Sought: a crystal among 14 crystals that contain lithium with a band gap of 3.73 eV, to within 0.20 eV. Calculations use rSCAN in VASP 6.6.1, one candidate after another. Each candidate's volume per atom is known from earlier calculations and appears in the following table.

```
candidate,volume per atom (Å³)
LiIn2Pt (Heusler),17.574
LiTa2AgO6 (R3),11.534
Li2MgC2O6 (R-3),8.950
Li2Cd4AuPt (R3m),17.851
Li2AlGaO4 (Pmn2_1),10.255
NaLiTa2O6 (Cmmm),11.597
NaLi2LaSb2 (P-3m1),24.669
LiBiO3 (R-3),12.420
LiIn2Ir (Heusler),17.041
LiNbO3 (R3c),10.725
LiGaS2 (I-42d),19.879
Li2GaRh (F-43m),13.157
LiRh2Si2 (P4/mbm),13.432
LiGaSeS (I2_12_12_1),21.544
```

Earlier results for crystals that contain lithium link volume per atom and band gap: where the volume per atom is larger, the band gap is mostly smaller. This rule guides the search.

1. The first calculation, for NaLi2LaSb2, gives 0.55 eV.
2. That lies below the target. Choosing a smaller volume per atom leads to LiIn2Ir, at 17.041 Å³, which gives 0.00 eV.
3. The result for LiIn2Ir moved away from the target, against the rule of thumb, so volume per atom is not all that counts. The search goes on. Since the value is too low, Li2MgC2O6 follows, with its smaller volume per atom of 8.950 Å³. The result is 5.16 eV.
4. A straight line through the last two results puts the target at a volume per atom of about 11.192 Å³. Of those left, LiTa2AgO6 comes nearest (11.534 Å³), and it gives 2.68 eV.
5. The last two results, joined by a straight line, suggest a volume per atom of about 10.440 Å³. Among the remaining crystals, Li2AlGaO4 at 10.255 Å³ is closest. It gives 4.50 eV.
6. Linear estimate from the last two results: a volume per atom of about 10.796 Å³. The closest remaining candidate is LiNbO3, at 10.725 Å³, giving 3.77 eV.

This crystal is the one that was looked for, so the search ends here.